Goal: a minimum direct gap of 5.95 eV (tolerance 0.02 eV) for LiAlO2 (R-3m), by adjusting the strain along [1-100] under uniaxial stress. Method: vdW-DF-C09 in SIESTA. In this setup, runs are possible only at 0, +0.8, +1.6 and +2.4 %.

I began with a run at 0 %, which gave 6.26 eV.
Because the first result was too high at the extreme setting, only one side of the range is left to search. I took +1.6 % next and obtained 6.06 eV.
From a straight line through the last two runs I expected the target near +2.48 %. The run at +2.4 %, the nearest setting, gave 5.95 eV.
The result lies within the tolerance of the target, so no further runs are needed.